### Searching crystals that contain molybdenum for a target minimum direct gap

For 8 crystals that contain molybdenum, LDA+SOC calculations in GPAW 26.7.0 determine the minimum direct gap one crystal at a time until one matches 1.680 eV within 0.010 eV. All structures use geometries that PBE+D3(BJ) relaxed beforehand.

We already know the mean atomic mass of every candidate, as the following table shows.

| candidate | mean atomic mass (u) |
|---|---|
| MoSeS (R3m) | 69.0 |
| MoTeSe (P6_3mc) | 100.8 |
| WMoS4 (P-6m2) | 68.0 |
| WMoSe2S2 (P3m1) | 83.6 |
| MoS2 (R3m) | 53.4 |
| MoSe2 (P6_3/mmc) | 84.6 |
| MoTeS (R3m) | 85.2 |
| Mo2Te3Se (P3m1) | 108.9 |

The search draws on a trend from earlier results: crystals that contain molybdenum with a higher mean atomic mass mostly have a smaller minimum direct gap.

The search begins with WMoSe2S2, which gives 1.238 eV. Too low, so we choose MoS2, whose mean atomic mass is lower at 53.4 u. Its result is 1.681 eV. This crystal reaches the target of 1.680 eV within the tolerance, and the search stops.